The aim is to find, among 11 crystals that contain zirconium, a crystal whose elastic constant C11 is 480.0 GPa within 10.0 GPa. Each candidate is calculated in turn with PBEsol in VASP.

Previous calculations give the volume per atom of all candidates. They are shown in the following table.

```
candidate,structure,volume per atom (Å³)
Ba2ZrNbO6,P4/mmm,14.16
Zr2CO,R-3m,12.35
ZrS,rock salt,17.26
MgZrInIr,F-43m,17.63
ZrZn2,cubic Laves,16.11
Zr2BC,P4/mmm,13.47
ZrFe2,cubic Laves,13.80
MgZrAlIr,F-43m,16.35
ZrB,rock salt,14.39
Zr3TiN4,Pm-3m,11.29
Zr2HfN3,P-3m1,11.65
```

The choice of candidates is guided by earlier results for crystals that contain zirconium. In these, the elastic constant C11 is mostly lower when the volume per atom is larger. For ZrFe2, the first candidate, the elastic constant C11 is 245.7 GPa. This result is too low, so the next candidate should have a smaller volume per atom. It is Zr3TiN4, with a volume per atom of 11.29 Å³, and gives 579.8 GPa. Drawing a straight line through the last two results gives a volume per atom near 12.04 Å³. Zr2CO, with a volume per atom of 12.35 Å³, is the nearest candidate left and yields 390.4 GPa. A linear estimate gives a volume per atom of about 11.85 Å³. Among the remaining candidates, Zr2HfN3 comes closest at 11.65 Å³. It gives 484.0 GPa. This value is within the tolerance. The search ends with this crystal, after four runs.